### Screening crystals that contain aluminium for a chosen formation energy

The task: among 10 crystals that contain aluminium, find one with a formation energy of -0.5017 eV/atom, give or take 0.1000 eV/atom. Each candidate is calculated separately with MACE-MPA-0, using MACE 0.3.16. We start from the volume per atom of the candidates, which earlier calculations provide:

```
candidate              volume per atom (Å³)
Al2Ga2AsP3 (R3m)                       21.4
Al3GaCu4O8 (P-3m1)                     10.6
LaNbAlPbO6 (P4/nmm)                    12.6
TaAlNiAg (F-43m)                       15.2
LaLuAl2O6 (P4/nbm)                     10.6
Al3Sb2P (Cmc2_1)                       26.3
LaAl2RuO6 (R32)                        10.5
Ca2AlAgTe4 (I-42m)                     38.3
AlBAsN (Pmc2_1)                        13.1
AlCoCu (half-Heusler)                  14.2
```

Earlier results for crystals that contain aluminium show that those with a larger volume per atom mostly have a higher formation energy. We use this to guide the choice.

The first candidate is LaLuAl2O6. Its formation energy comes out as -3.4234 eV/atom. This is too low, so a crystal with a larger volume per atom is chosen next: Al3Sb2P, with a volume per atom of 26.3 Å³. It gives -0.2955 eV/atom. That's above the target. Next is Al2Ga2AsP3, whose volume per atom is smaller at 21.4 Å³, and it gives -0.5025 eV/atom. The result is close enough, so the search can stop here with this crystal.